We want the volume per atom of WSe2 (P6_3/mmc) to come to 20.60 Å³, within 0.09 Å³, and ask which pressure achieves this. The answer comes from rev-vdW-DF2 calculations in Quantum ESPRESSO. Only the settings 0, 2, 4 and 6 GPa are open to calculation, and no values in between can be tried.

The first run, at 2 GPa, gives 19.81 Å³. So far the value is too low. Physics gives a clear hint here: pressure lowers the volume per atom. Following that hint, we move to 0 GPa and obtain 20.63 Å³. That is close enough to the target of 20.60 Å³, so we stop. Between the runs, interpolation gives about 0.07 GPa as the setting for exactly 20.60 Å³.